Using LAMMPS 22 Jul 2025 with rigid-ion Morse, we locate the pressure at which MgO (rock salt) reaches a mean nearest-neighbour distance of 2.102 Å to within 0.001 Å. The available settings are limited to 0, 1.5, 3, 4.5 and 6 GPa.

Our starting point is 0 GPa, with a result of 2.120 Å. So far the result is too high. From physics, pressure usually brings the atoms closer together. This points to 3 GPa, and the run gives 2.108 Å.

From a straight line through the two most recent runs, the target lies at roughly 4.5 GPa. At 4.5 GPa, the closest available setting, we find 2.102 Å. We reach the target at 4.5 GPa with 2.102 Å, using three runs altogether.